# Tuning the net spin moment per atom of FeNi (P4/mmm) by thickness of a film with (101) faces

This search concerned the thickness of a film with (101) faces needed for FeNi (P4/mmm) to reach a net spin moment per atom of 1.725 μB, within 0.005 μB. The net spin moment per atom was calculated with PBE, using SIESTA. Only the settings 4.1, 8.2, 12.4 and 16.5 Å were available for the runs.

A first run was made at 4.1 Å and gave 1.780 μB.

At the outermost setting the value was too high. This left the settings on one side only, and of these 8.2 Å was taken next. It gave 1.722 μB.

That value was close enough to 1.725 μB, and no further runs were made. In total the search took two runs.